Sought among 12 crystals that contain gallium: a band gap of 0.61 eV, within 0.10 eV. Candidates are calculated one at a time with r2SCAN in the unnamed code. Geometries come from a relaxation with PBE. Mean atomic mass, already known, for each candidate:

| candidate | structure | mean atomic mass (u) |
|---|---|---|
| Ga5InAsP5 | P3m1 | 57.8 |
| GaIn6Sb7 | R3m | 115.1 |
| Al3Ga3Co2Pt2 | Pm | 79.8 |
| Al2GaNi2Pt | Cmmm | 72.7 |
| GaIn5N6 | Cm | 60.7 |
| AlGa5N6 | P3m1 | 38.3 |
| Sc3Ga2N5 | C2/m | 34.4 |
| AlGaInTe2S2 | Pm | 75.8 |
| Al2GaTe2S2 | Pm | 63.3 |
| Ga4GeS8 | C2/m | 46.8 |
| Ga2CdS4 | I-4 | 54.3 |
| Al3GaO6 | R3 | 24.7 |

For crystals that contain gallium, earlier results link a higher mean atomic mass mostly to a smaller band gap. The choice of candidates follows this.

For AlGaInTe2S2, the first candidate, band gap is 0.00 eV. Below the target, so a lower mean atomic mass is tried next. Al2GaTe2S2, at 63.3 u, gives 0.62 eV. Close enough to 0.61 eV, so this is the crystal sought.